# Notes on share of Nb replaced by Ta and the target lattice parameter c of NbAsP (Cm)

Goal for NbAsP (Cm): find the share of Nb replaced by Ta that gives a lattice parameter c of 13.38 Å, to within 0.01 Å. Runs are done in UPET 0.3.1 at the PET-MAD-S 1.6 level. Calculations are limited to 0, 25, 50, 75 and 100 %.

Starting at 0 %, the calculation gives 13.54 Å. Too high on the first run, which already used an extreme setting. The remaining choices all lie on one side. Trying 25 %: 13.50 Å. Not yet at the target, though the trend is right. At 50 % the result is 13.48 Å. Continuing past the last setting, 75 % is tried and yields 13.41 Å. Right direction, too short a step. The next run at 100 % gives 13.38 Å. That is within the tolerance of the target, so the search stops here.

The table gives every run from this search, in order of execution.

```
share replaced (%)  c (Å)
0                   13.54
25                  13.50
50                  13.48
75                  13.41
100                 13.38
```